Finding a crystal with a chosen Young's modulus among crystals that contain arsenic

Among 13 crystals that contain arsenic, one with a Young's modulus of 260 GPa is sought. The tolerance is 2 GPa. Calculations run one by one with CP2K and LDA.

The following table shows the formation energy for each candidate. The values come from earlier calculations.

| candidate | formation energy (eV/atom) |
|---|---|
| BAs (P-6m2) | 0.44 |
| ZnAl2SiAs4 (I-42m) | -0.33 |
| Al3Sb2As (Imm2) | -0.28 |
| Al2GaSb2As (Imm2) | -0.24 |
| GaInSbAs (Pmm2) | -0.16 |
| TiCoAs (half-Heusler) | -0.94 |
| GaIn3Sb2As2 (Pmm2) | -0.14 |
| AlIn4AsP4 (Imm2) | -0.28 |
| In4SbAs2P (P-42m) | -0.16 |
| Hg2AsBr (R3m) | -0.21 |
| ZnGa2SiAs4 (I-42m) | -0.25 |
| Ga3SbAs2 (P3m1) | -0.24 |
| BiAsTe2S (R3m) | -0.18 |

This search draws on earlier results for crystals that contain arsenic. In those, the Young's modulus was mostly lower when the formation energy was higher. The next candidate is chosen accordingly.

The first candidate is BAs. Its Young's modulus comes out as 100 GPa. The value is too low. The search moves to a lower formation energy. For Al3Sb2As, with -0.28 eV/atom, the result is 89 GPa. The step to Al3Sb2As went the wrong way. The rule of thumb does not always hold. The formation energy is one factor among others. A result that is too low calls for a lower formation energy. The candidate TiCoAs has -0.94 eV/atom. It yields 260 GPa. This crystal meets the target of 260 GPa. The search ends here.